Among films with (100) faces, one crystal with the wanted ionisation energy

The task is to find, among 10 films with (100) faces, one whose ionisation energy equals 5.49 eV to within 0.10 eV. Candidates are calculated one after another with HSE06@PBE, using GPAW. Relaxation of the crystal structures preceded these calculations and was carried out with PBE.

The following table gives the band gap for every candidate, taken from earlier calculations.

```
candidate	crystal structure	film	band gap (eV)
Ga6AsP5(100)	C2	11.8 Å	1.7
Sr2ZrSnO6(100)	I4/m	5.8 Å	4.5
Ga2O3(100)	C2/m	12.1 Å	3.6
Al4GaAs2P3(100)	Imm2	7.9 Å	2.0
CdSO4(100)	Pmn2_1	13.2 Å	4.6
ZnCd2Se3(100)	I-4m2	8.5 Å	2.2
Al2Ga3As5(100)	Imm2	6.1 Å	0.9
Al2GaAs3(100)	–	10 Å, As at the surface	1.5
In5AsP4(100)	Imm2	4.2 Å	2.4
ZrO2(100)	P4_2/nmc	7.2 Å	5.4
```

Among films with (100) faces, previous calculations indicate that a larger band gap usually goes with a higher ionisation energy. This trend informs which candidate to examine next.

The first calculation, for In5AsP4(100), yields 5.75 eV.

With the value above the target, ZnCd2Se3(100) is chosen for its smaller band gap of 2.2 eV. Its result is 6.27 eV.

The outcome for ZnCd2Se3(100) runs against the rule of thumb and takes the value away from the target. Other factors besides the band gap must play a part, and the search continues. With the value above the target, Al2GaAs3(100) is chosen for its smaller band gap of 1.5 eV. Its result is 5.60 eV.

The last result lies above the target, which points to a crystal with a smaller band gap. Al2Ga3As5(100), at 0.9 eV, produces 5.54 eV.

With this value close to 5.49 eV, the search has found its crystal after four runs.